### Worked example: tuning the mean nearest-neighbour distance of Ti3C2 (R3m) through the biaxial strain in the (0001) plane

The task in this exercise is to find the biaxial strain in the (0001) plane that brings the mean nearest-neighbour distance of Ti3C2 (R3m) to 2.118 Å, to within 0.001 Å, using PBE as implemented in VASP 6.6.1. Calculations are available only at the following settings: 0, +1, +2 and +3 %.

A first calculation at 0 % returns 2.097 Å. Recall that stretching a crystal usually moves its atoms apart. The value so far being too low, the next run takes +2 %, and the result is 2.117 Å. Here the result meets the target within the tolerance, and the search is complete after two runs.